We search 12 crystals that contain germanium for one with a density of 6.2 g/cm³, within 0.2 g/cm³. Each candidate is calculated separately with r2SCAN in GPAW. The mean atomic mass of each candidate is already known:

\begin{tabular}{lrr}
\hline
candidate & structure & mean atomic mass (u) \\
\hline
Si7Ge & Pm & 33.65 \\
KSrGeO3F & P-6m2 & 38.05 \\
Au2GeSe3 & Imm2 & 117.25 \\
ZrTiSi2Ge2 & P2 & 56.75 \\
GeO & Cmce & 44.31 \\
ZrPtGe & half-Heusler & 119.64 \\
Ge3Sn3N8 & C2 & 49.01 \\
LiMg2Ge & F-43m & 32.05 \\
Ca2PtGe3 & P6/mmm & 82.19 \\
TiMoSi3Ge & Amm2 & 50.12 \\
Si2Ge3Pb2C & Pm & 87.56 \\
SiGe6Sn & P3m1 & 72.82 \\
\hline
\end{tabular}

Among crystals that contain germanium, mean atomic mass and density mostly rise together: a higher mean atomic mass tends to mean a higher density. This guides our choice.

First candidate: ZrTiSi2Ge2, with 5.8 g/cm³.

Too low. Next is SiGe6Sn, whose mean atomic mass is higher, at 72.82 u. The result is 5.1 g/cm³.

SiGe6Sn does not follow the rule of thumb and lands further off. The mean atomic mass is not the whole story. We go on. Since the result is too low, the next candidate has a higher mean atomic mass: Si2Ge3Pb2C, at 87.56 u, giving 6.4 g/cm³.

This crystal is the one we were looking for.